The aim is to find, among 13 crystals of space group Cm that contain arsenic, one with a maximum zone-centre phonon frequency without LO shift of 237.8 cm⁻¹ to within 10.0 cm⁻¹. Candidates are calculated one after another using PET-MAD-S 1.6 in UPET.

Known from earlier calculations, the bulk modulus of the candidates is as follows.

| candidate | bulk modulus (GPa) |
|---|---|
| Ga6Sb5As | 51.1 |
| Ga4SbAsP2 | 64.9 |
| WMoAs2P2 | 151.9 |
| Al2Ga2InAs5 | 63.8 |
| TaNbAsN | 216.0 |
| TaNb3Bi2As2 | 133.7 |
| AlIn2AsP2 | 65.7 |
| In4SbAsP2 | 55.7 |
| HfMoAs4 | 106.2 |
| Al2AsP | 73.0 |
| Ga3In3SbAs5 | 55.9 |
| Al4SbAsP2 | 66.7 |
| B6AsP5 | 165.3 |

Earlier results for crystals of space group Cm that contain arsenic show that those with a higher bulk modulus mostly have a higher maximum zone-centre phonon frequency without LO shift, and this guides the choice. For the first candidate, WMoAs2P2, the maximum zone-centre phonon frequency without LO shift comes out as 389.9 cm⁻¹. Since the result exceeds the target, the next candidate is HfMoAs4, with a lower bulk modulus of 106.2 GPa. Its result is 258.2 cm⁻¹. The value is above the target. Moving to a lower bulk modulus, the search turns to Al2AsP (73.0 GPa), which gives 422.8 cm⁻¹. Contrary to the rule of thumb, Al2AsP gives a value further from the target, which shows that the bulk modulus is not the only factor. Further candidates are calculated. A lower bulk modulus is needed after this high result, and Ga6Sb5As, at 51.1 GPa, is calculated next, giving 237.8 cm⁻¹. In total four runs were needed to find the crystal that was looked for.